### Searching over the pressure for a wanted lattice parameter c of ZnCrFeHg (P4mm)

Which pressure gives ZnCrFeHg (P4mm) a lattice parameter c of 5.988 Å? A result within 0.009 Å counts as a hit. Runs are made with PBEsol in VASP. Only a fixed set of settings is available. These are 0, 2, 4, 6 and 8 GPa.

We start at 0 GPa. The result is 6.083 Å.

The last result was too high. The next step follows from the fact that pressure usually shortens the lattice parameters. We therefore try 4 GPa. The run gives 5.986 Å.

The tolerance is met. The search took two runs in total.

To hit exactly 5.988 Å, the setting would be about 3.92 GPa. This follows from interpolation between the runs.